The goal: among 9 crystals of space group P6_3mc, find a minimum optical phonon frequency of 53.02 cm⁻¹. Within 1.00 cm⁻¹ is fine. The minimum optical phonon frequency comes from PBEsol, run in VASP 6.6.1, candidate by candidate.

First, the bulk modulus of each candidate. These come from earlier calculations.

| candidate | bulk modulus (GPa) |
|---|---|
| RbSnAs | 27 |
| KSnAs | 28 |
| MgAuSn | 66 |
| Zn2CdTe3 | 46 |
| CsSnAs | 27 |
| KSnSb | 23 |
| ZnBeS2 | 86 |
| LiRuN | 108 |
| NaSnAs | 29 |

Here is a useful trend. Among crystals of space group P6_3mc, when the bulk modulus is higher, the minimum optical phonon frequency is mostly higher too. Earlier results show this. We follow it.

For KSnAs, the minimum optical phonon frequency is 33.81 cm⁻¹. That's our starting point. That's below the target. We go for a higher bulk modulus: MgAuSn, with 66 GPa. Result: 43.51 cm⁻¹. From the last two points, a straight line gives a bulk modulus of roughly 103 GPa. LiRuN is closest among the rest, at 108 GPa. We get 53.18 cm⁻¹. That matches 53.02 cm⁻¹. This is the one. It took three runs.